# Adjusting pressure to reach a target density in HfSi2O6 (C222)

At which pressure does HfSi2O6 (C222) have a density of 3.739 g/cm³, to within 0.030 g/cm³? Calculations with PBE in VASP are used to answer this. We can run the calculations at 0, 4, 8 and 12 GPa, and at no other settings.

The first run, at 0 GPa, gives 3.541 g/cm³. So far the result is too low. It is known that pressure raises the density. Following this, the search moves to 4 GPa and obtains 3.680 g/cm³. Since the value moved the right way but fell short, 8 GPa is tried next, with a result of 3.828 g/cm³. No available setting gives a result within the tolerance. The target 3.739 g/cm³ falls between the results for 4 GPa and 8 GPa, two neighbours, and 4 GPa comes closest at 3.680 g/cm³. Interpolating in a straight line gives about 5.6 GPa.